### Finding the biaxial strain in the (001) plane at which Hf2TiCN2 (Imm2) has a desired mean nearest-neighbour distance

Calculations with PBEsol in GPAW 26.7.0 were used to locate the biaxial strain in the (001) plane at which the mean nearest-neighbour distance of Hf2TiCN2 (Imm2) came to 2.216 Å, within 0.001 Å. Only the settings 0, +0.75, +1.5 and +2.25 % were available for the calculations.

The first run, at 0 %, gave 2.202 Å. The next step followed from the fact that stretching a crystal usually moves its atoms apart. Given that the value so far was too low, +1.5 % was evaluated and produced 2.213 Å. A linear estimate based on the last two runs gave about +1.91 %, and the next calculation was made at the nearest setting, +2.25 %. It gave 2.218 Å. The search ended without a match. The neighbouring settings +1.5 % and +2.25 % bracketed the target of 2.216 Å, yet both results were outside the tolerance. +2.25 % came closest, at 2.218 Å, and a straight line between the two results reached the target at roughly +1.95 %.